At what strain along [1-100] under uniaxial stress does the mean nearest-neighbour distance of WMoTeSe3 (P3m1) come to 2.536 Å, within 0.002 Å? To answer this, we carried out PBE+D3(BJ) calculations with VASP. Runs could be performed only at -4.5, -3, -1.5 and 0 %.

At 0 %, the first calculation yields 2.567 Å.

Our value is too high. We know that stretching a crystal usually moves its atoms apart, so the next setting to try is -3 %, and it yields 2.546 Å.

Fitting a straight line to the last two points gives an estimate of about -4.4 %. The next run is at the nearest available setting, -4.5 %, and gives 2.536 Å.

That result lies within the tolerance, so the search stops after three runs.